**The strain along the line at right angles to a shortest lattice vector under uniaxial stress required for a target minimum direct gap in HfS2 (single layer)**

We sought the strain along the line at right angles to a shortest lattice vector under uniaxial stress at which the minimum direct gap of HfS2 (single layer) reaches 2.74 eV within 0.01 eV, using HSE06 calculations in VASP. The structures entering these calculations had been optimized with PBEsol. Calculations are available only at the following settings: 0, +0.75, +1.5 and +3 %.

At 0 %, the calculation gives 2.99 eV. The first run used the extreme setting and returned a value that was too high. This left settings on a single side of it, of which +0.75 % was tried next. The result was 2.92 eV. From a linear estimate based on the last two runs, the target should be reached near +2.68 %. The run at +3 %, the nearest available setting, gives 2.74 eV. The tolerance is thus satisfied, and the search terminates after three runs.